Matching a set lattice parameter a among crystals of space group P-6m2 that contain sulfur

Using rev-vdW-DF2 in VASP 6.6.1, candidates from 10 crystals of space group P-6m2 that contain sulfur are calculated in turn to find a lattice parameter a of 4.185 Å, within 0.040 Å.

Known mean atomic mass of each candidate:

```
candidate  mean atomic mass (u)
ZnPbS2                    84.17
WSO                       77.30
HfWS4                     81.76
CdPbS2                    95.93
HgPbS2                   117.98
W2MoSnS8                  69.90
Zr2SeS3                   59.60
NbReTe2S2                 99.74
TiNbS4                    44.84
NbMo3S8                   53.10
```

In crystals of space group P-6m2 that contain sulfur, mean atomic mass is a useful guide, since earlier results mostly pair a higher mean atomic mass with a larger lattice parameter a.

1. The first candidate is Zr2SeS3. Its lattice parameter a comes out as 3.588 Å.
2. To raise the result, the next crystal has a higher mean atomic mass: CdPbS2, at 95.93 u. Its calculation gives 4.183 Å.

Close enough to 4.185 Å, so this crystal is the one looked for.